The aim is to find which of 14 crystals that contain sulfur has a density of 1.9 g/cm³ to within 0.2 g/cm³. Candidates are taken one at a time and calculated with PBE in the unnamed plane-wave code.

The mean atomic mass is known beforehand for all candidates and is given in the following table.

| candidate | structure | mean atomic mass (u) |
|---|---|---|
| MgS | P4_2/mbc | 28.2 |
| Be3Cd2S | P4/mmm | 47.3 |
| SbS2 | Cmcm | 62.0 |
| Mg2CdS3 | I4/mmm | 42.9 |
| BaCaS2 | R-3m | 60.4 |
| SbS | Cmcm | 76.9 |
| Zn2S | P4/mmm | 54.3 |
| CdS | wurtzite | 72.2 |
| BeCd3S4 | P4mm | 59.3 |
| Zr2PdS3 | P4/mmm | 64.2 |
| Hg2S | F-43m | 144.4 |
| BeCd2S3 | Cc | 55.0 |
| Be2S | P-6m2 | 16.7 |
| Zn2SeS | P4/mmm | 60.4 |

Earlier results suggest a useful rule for crystals that contain sulfur: those with a higher mean atomic mass mostly have a higher density. The search followed this rule.

Our first candidate, SbS, gives a density of 5.4 g/cm³. The result is above the target. We therefore pick Be2S, whose mean atomic mass is lower at 16.7 u, and obtain 2.0 g/cm³. This crystal is the one the search was after. Finding it took two runs in total.